Using the unnamed code with PBE+D3(BJ), the workflow calculates the maximum zone-centre phonon frequency without LO shift of 13 crystals that contain indium one by one until it finds a value of 271.2 cm⁻¹, within 4.0 cm⁻¹. Each candidate's volume per atom has been calculated before, and the table below summarizes these results.

```json
[
  {"candidate": "GaInTe2 (P6_3mc)", "volume per atom (Å³)": 32.6},
  {"candidate": "InS (P-6m2)", "volume per atom (Å³)": 26.2},
  {"candidate": "ZnIn2S4 (P6_3mc)", "volume per atom (Å³)": 22.7},
  {"candidate": "NaInBr4 (P3m1)", "volume per atom (Å³)": 27.6},
  {"candidate": "InS (C2/m)", "volume per atom (Å³)": 23.0},
  {"candidate": "InS (P6_3mc)", "volume per atom (Å³)": 26.3},
  {"candidate": "InCuCl4 (P2/m)", "volume per atom (Å³)": 23.0},
  {"candidate": "In2TeSe (R3m)", "volume per atom (Å³)": 32.2},
  {"candidate": "InSe (P-6m2)", "volume per atom (Å³)": 29.3},
  {"candidate": "InTe (P-6m2)", "volume per atom (Å³)": 35.2},
  {"candidate": "Ga3InSe4 (P2_1/m)", "volume per atom (Å³)": 25.7},
  {"candidate": "In3TeSeS (Cm)", "volume per atom (Å³)": 30.7},
  {"candidate": "In2SeS (P-6m2)", "volume per atom (Å³)": 27.9}
]
```

Since, among crystals that contain indium, the maximum zone-centre phonon frequency without LO shift has mostly been lower where the volume per atom is larger, the workflow takes this into account when choosing the next candidate.

The first candidate is Ga3InSe4, whose maximum zone-centre phonon frequency without LO shift comes out as 290.1 cm⁻¹.

With the last result too high, In2SeS is chosen next for its larger volume per atom of 27.9 Å³. Its calculation gives 272.2 cm⁻¹.

With this value the crystal meets the requirement, and no further candidates need to be calculated.